# Finding the share of P replaced by N that gives Ga2AsP (P3m1) a chosen density

Here we search for one setting. What share of P replaced by N brings the density of Ga2AsP (P3m1) to 4.6 g/cm³? We accept any result within 0.1 g/cm³. The runs use UPET 0.3.1 with PET-OMat-S. The answer must come from the settings we can actually run. Those are 0, 33.3, 66.7 and 100 %, and only those.

Our starting point is 33.3 %. There the value is 4.9 g/cm³. We are too high, and one point says nothing about the slope. Next we run at 100 %, and get 5.5 g/cm³. That moved us away from the target. We turn around and try 0 %. The result is 4.6 g/cm³. That is within the tolerance, so the search ends.